Among 8 crystals of four elements, a crystal with a formation energy of −0.80 eV/atom, within 0.10 eV/atom, is sought. Calculations with PBEsol in VASP are carried out for one candidate after another. For each candidate, the volume per atom had already been calculated. These values are collected in the table below.

```
candidate   structure  volume per atom (Å³)
Ba2FeTeO6       Fm-3m                  13.6
AlGa3As2N2       Fmm2                  16.2
In7Sb2As4P        R3m                  29.6
LaSc2AlO6         R32                  12.2
AlGaInAs3        Imm2                  24.5
Hf2TaGeO8        Pmm2                  10.7
ZrHfTi2S8          Pm                  18.2
ZnCuSi2O6          R3                   9.0
```

In the earlier results for crystals of four elements, the formation energy was mostly higher for crystals whose volume per atom is larger. This trend guided the order in which candidates were examined.

First, Ba2FeTeO6 is calculated, giving a formation energy of −2.00 eV/atom. Since the value is too low, a candidate with a larger volume per atom is chosen. ZrHfTi2S8 (18.2 Å³) gives −1.41 eV/atom. The straight line through the two latest results indicates a volume per atom of about 23.0 Å³. Among those left, AlGaInAs3, at 24.5 Å³, is nearest. It yields −0.30 eV/atom. The search is concluded without a match. From the results obtained and the rule used to guide the search, the wanted crystal is expected to have a volume per atom between 18.2 Å³ and 24.5 Å³, but none of the untried candidates falls within this interval. The closest value found was that of AlGaInAs3, −0.30 eV/atom.